This search uses PBE in CP2K 2026.2 to find the strain along [110] under uniaxial stress at which NbRu (P4/mmm) reaches a Fermi velocity of 4.553 ×10⁵ m/s within 0.004 ×10⁵ m/s. The available settings are -1, -0.5, 0, +0.5 and +1 %. Any answer therefore has to be one of these values.

To start, we try 0 %, which gives 4.516 ×10⁵ m/s. We are below the target. To learn which way to go, we need a second run, and at +1 % it gives 4.473 ×10⁵ m/s. Drawing a straight line through the last two results, we expect the target near −0.86 %. We take the closest setting we can, −1 %, and get 4.553 ×10⁵ m/s. That is close enough to the target of 4.553 ×10⁵ m/s, and no further runs were needed. In total the search took three runs.